Target: a mean nearest-neighbour distance of 1.830 Å for Ge3N4 (P6_3/m), within 0.001 Å. Calculations with CHGNet 0.3.0+D3(BJ) in the chgnet package search over biaxial strain in the (0001) plane. Available settings for runs: -4.5, -3, -1.5 and 0 %, and none in between.

Run one: 0 %, with 1.839 Å. The current value is too high. As stretching a crystal usually moves its atoms apart, the search steps to −3 % and obtains 1.818 Å. On a straight line through the last two points, the target lies at about −1.3 %. A run at the nearest setting, −1.5 %, gives 1.830 Å. That meets the target of 1.830 Å within tolerance. The search stops here, after three runs.